**Ba2LuCu3O6 (P4/mmm): finding the biaxial strain in the (110) plane that gives the wanted density**

Using r2SCAN in the unnamed code, I searched for the biaxial strain in the (110) plane at which Ba2LuCu3O6 (P4/mmm) has a density of 6.82 g/cm³, to within 0.02 g/cm³. The available runs cover -2, -1, 0, +1 and +2 % and nothing in between.

The run at -1 % comes out at 7.12 g/cm³. At this point the value was too high, and it is known that stretching a crystal usually lowers its density. Following that, I tried +1 %, which gave 6.91 g/cm³.

The linear estimate from the last two points is +1.9 %. I take +2 % as the nearest available setting. It gives 6.81 g/cm³. This result meets the target within the tolerance, and three runs were enough.